One candidate at a time, SevenNet-0 calculations in SevenNet 0.13.0 give the mean nearest-neighbour distance of 9 crystals of space group P4/mmm, until one reaches 2.2300 Å within 0.0200 Å. Already known for every candidate is the mean atomic mass, listed here:

```
candidate   mean atomic mass (u)
Ba3HfSn2O9                  64.8
SrSc2HfO6                   45.2
Sr2HfPbO6                   65.7
Sr2RuSnO6                   49.1
Sr6SeCN2                    64.5
Ba2TaRuO6                   65.3
NiMo                        77.3
Ga2Pt8Te                   166.2
La2AlNiO6                   45.9
```

The choice of candidate follows a trend from earlier results for crystals of space group P4/mmm: where the mean atomic mass is higher, the mean nearest-neighbour distance is mostly larger as well.

1. The first run, for Ba2TaRuO6, yields a mean nearest-neighbour distance of 2.1749 Å.
2. The result is too low, so the next candidate has a higher mean atomic mass: NiMo, with 77.3 u. It gives 2.5784 Å.
3. The linear estimate from the last two results is a mean atomic mass of about 66.9 u. The closest remaining candidate is Sr2HfPbO6, with 65.7 u. It gives 2.2537 Å.

Result of the search: no match. Over three runs, the computed values together with the search rule have placed the expected mean atomic mass between 65.3 u and 65.7 u, and no untried candidate is in that range. The closest value obtained is 2.2537 Å for Sr2HfPbO6.